# Matching a required minimum direct gap within a set of crystals of space group R3

The task is to pick out, from 8 crystals of space group R3, a crystal whose minimum direct gap is 3.231 eV within 0.100 eV. Candidates are run one after another with PW91 in VASP.

Previously calculated formation energy per candidate:

| candidate | formation energy (eV/atom) |
|---|---|
| Li2TaNbSe6 | -0.77 |
| Li2TaNbO6 | -2.69 |
| NaLiTaNbO6 | -2.70 |
| LiTaNbHO6 | -2.33 |
| Sc2GaInO6 | -2.65 |
| LaLuYScO6 | -3.55 |
| KLiTaNbO6 | -2.67 |
| Li2TaNbS6 | -0.96 |

For crystals of space group R3, a higher formation energy has mostly gone with a smaller minimum direct gap in earlier results. This guides the choice here. Started with Li2TaNbS6. Its minimum direct gap comes out at 0.956 eV. The value is too low, so the next pick has a lower formation energy. KLiTaNbO6, with -2.67 eV/atom, gives 2.685 eV. Result below target. Next candidate NaLiTaNbO6, whose formation energy of -2.70 eV/atom is lower. It gives 3.215 eV. This crystal meets the target of 3.231 eV. Search ended after three runs.